The search concerned K2SnBr6 (P4/mnc): at which biaxial strain in the (001) plane would its strain normal to the plane be 2.120 %, within 0.300 %? It was carried out with PBE+D3 in CP2K. Calculations could be performed at -2.4, -1.2, +1.2 and +2.4 %, and at these settings alone.

The first run, at -1.2 %, gave 1.365 %. So far the result had been too low. It is known that a crystal that is stretched in a plane usually gets thinner across it. The search therefore moved to -2.4 %, and this gave 2.683 %. The results for -2.4 % and -1.2 %, two neighbouring settings, bracketed the target of 2.120 % without either lying within the tolerance, so no setting was found. The closest result, 2.683 %, came from -2.4 %. A linear estimate put the crossing at about -1.9 %.